Which of 14 crystals that contain lead has a band gap of 1.47 eV, within 0.10 eV? The band gap is calculated with PBEsol in VASP 6.6.1, one candidate at a time. The mean nearest-neighbour distance of each candidate, known from earlier calculations, is listed below.

| candidate | mean nearest-neighbour distance (Å) |
|---|---|
| Zr2HfPb3O9 (P3m1) | 2.108 |
| CaPbO3 (R-3) | 2.187 |
| Li2PbO3 (C2/c) | 2.155 |
| SiGePb2 (R3m) | 2.695 |
| SiGe6Pb (Amm2) | 2.496 |
| Pb8Te7S (Pmmm) | 3.143 |
| Ba2Ti3PbO9 (P4/mmm) | 2.138 |
| ZnPbS2 (I4/mcm) | 2.549 |
| Hg3Pb2Te4Se (Imm2) | 2.811 |
| Ti2CdPb (Pmmm) | 2.933 |
| NbPbS2 (P6_3/mmc) | 2.567 |
| MoPbO4 (I4_1/a) | 1.915 |
| HfAl2PbO6 (R32) | 1.968 |
| Cs2Sn2Pb2O7 (P-3) | 2.172 |

Within crystals that contain lead, earlier results show mean nearest-neighbour distance and band gap mostly moving in opposite directions, a larger mean nearest-neighbour distance with a smaller band gap. This guides the search.

The search starts with MoPbO4, which gives 2.53 eV. The value lies above the target, so CaPbO3 is chosen for its larger mean nearest-neighbour distance, 2.187 Å. It yields 1.53 eV. This is within the tolerance, and the search stops at this crystal after two runs.